Which of 13 crystals that contain nitrogen has a minimum direct gap of 5.72 eV, within 0.10 eV? The minimum direct gap is calculated for one candidate at a time with G0W0@PBE in VASP 6.6.1. All calculations start from geometries previously relaxed with PBE. Known values of mean atomic mass for the candidates are listed in the following table.

| candidate | structure | mean atomic mass (u) |
|---|---|---|
| RbMgScN2 | P-4m2 | 37 |
| RbScCdN2 | P-4m2 | 54 |
| Y2AlInN4 | P-4m2 | 47 |
| Sc3GaN4 | P4/mmm | 33 |
| YIn2N3 | Immm | 60 |
| YAlIn2N4 | P3m1 | 50 |
| AlInN2O8 | C2 | 25 |
| Sc2AlN3 | P-3m1 | 26 |
| NbNO | I4_1md | 41 |
| YAlGaN3 | Cm | 38 |
| ScAlN2 | R-3m | 25 |
| YGa2N3 | P3m1 | 45 |
| MgGeN2 | R3m | 31 |

For crystals that contain nitrogen, previous results indicate that the minimum direct gap is mostly smaller where the mean atomic mass is higher. The choice of candidates is guided accordingly.

For the first candidate, YAlIn2N4, the minimum direct gap comes out as 1.21 eV. The last value being too low, AlInN2O8 follows, with a lower mean atomic mass of 25 u. It returns 5.72 eV. This is the crystal that was sought, and the search ends here.